The aim is to find the biaxial strain in the (001) plane at which the density of Si2GeC (P-4m2) reaches 3.87 g/cm³, within 0.01 g/cm³. This is determined by a series of PBE calculations in VASP 6.6.1. Calculations are available only at the following settings: -2, -1, 0, +1 and +2 %.

At 0 %, the initial calculation yields 3.82 g/cm³. The result up to this point is too low. Given that stretching a crystal usually lowers its density, the setting -2 % is examined next. It gives 3.92 g/cm³. The last two results, joined by a straight line, point to about -1.0 %. Calculation at the nearest available setting, -1 %, returns 3.88 g/cm³. The result lies within the tolerance, so the search is concluded.

All runs of this study are tabulated below in the order of their execution.

```
strain (%)	density (g/cm³)
0	3.82
-2	3.92
-1	3.88
```